For AlInB2N4 (Pm), the task is to find the biaxial strain in the (010) plane at which the volume per atom comes to 10.83 Å³, give or take 0.03 Å³. The runs were done with PET-OMat-S in UPET. One thing to be aware of is that the setting cannot be varied freely. Runs are possible at 0, +1, +2 and +3 % and at no other values.

I started at +3 %, which gives 11.03 Å³.

The current result is too high, and stretching a crystal usually gives it more volume. Putting those two together, the next setting to try was +1 %. It gave 10.65 Å³.

From the last two runs, a linear estimate gives about +1.9 %. Taking the nearest available setting, +2 %, the result is 10.84 Å³.

Since this is within the tolerance, the search is finished, with three runs in total.